Finding a crystal with a given bulk modulus among crystals of two elements

Among 13 crystals of two elements, I look for one whose bulk modulus is 282.40 GPa within 6.00 GPa. Each candidate gets its own PET-OMat-S calculation in UPET.

From earlier calculations I already have the volume per atom for every candidate:

\begin{tabular}{lrr}
\hline
candidate & structure & volume per atom (Å³) \\
\hline
Cu3Pt7 & C2 & 14.672 \\
SiC & P6\_3mc & 10.492 \\
Au3Pt4 & R3m & 16.503 \\
MnCo6 & P-3m1 & 10.659 \\
HfZn & CsCl type & 17.985 \\
Ta3Te4 & C2/m & 24.105 \\
Si7Sn & P-43m & 22.046 \\
Al4In & I4/mmm & 18.744 \\
Fe2Co5 & C2/m & 11.118 \\
HgS & P6\_3mc & 26.983 \\
Al5Ni & P2/m & 14.905 \\
Fe3Co5 & Pmm2 & 10.017 \\
In2Pt & antifluorite & 22.540 \\
\hline
\end{tabular}

For crystals of two elements, earlier results link a larger volume per atom to a lower value of bulk modulus in most cases. I pick candidates with this in mind.

First I calculate Si7Sn and get 78.32 GPa. Since this falls short, the next candidate should have a smaller volume per atom. I choose Fe3Co5, at 10.017 Å³, and get 278.39 GPa. This is the crystal I was looking for, so the search ends here.